Question: for which pressure is the lattice parameter b of W3MoTe6S2 (Pm) equal to 3.3512 Å, within 0.0010 Å? I settle it with calculations at the PBE+D3(BJ) level in VASP 6.6.1. Only the following settings can be computed: 0, 1, 2 and 4 GPa.

My first calculation is at 0 GPa, and the result is 3.3633 Å. The result is too high. I know that pressure usually shortens the lattice parameters, so the next setting is 1 GPa. It gives 3.3560 Å. A straight line through the last two runs reaches the target at about 1.7 GPa. The nearest available setting is 2 GPa, which gives 3.3516 Å. With this I have met the target of 3.3512 Å after three runs.